Search over share of Pb replaced by Sn for a target mean nearest-neighbour distance of Pb4SeS3 (Pm-3m)

The task was to determine at which share of Pb replaced by Sn Pb4SeS3 (Pm-3m) has a mean nearest-neighbour distance of 3.0277 Å to within 0.0040 Å. I answered it with PBE runs in GPAW. In this setup, runs are possible only at 0, 25, 50, 75 and 100 %.

Starting point: 50 %, result 2.9868 Å.

With the value too low and only one run done, I chose 25 % as a probe. It gave 3.0122 Å.

A straight line through the last two runs reaches the target at about 10 %. The nearest available setting is 0 %, which gave 3.0303 Å.

The result lies within the tolerance of the target, so no further runs are needed.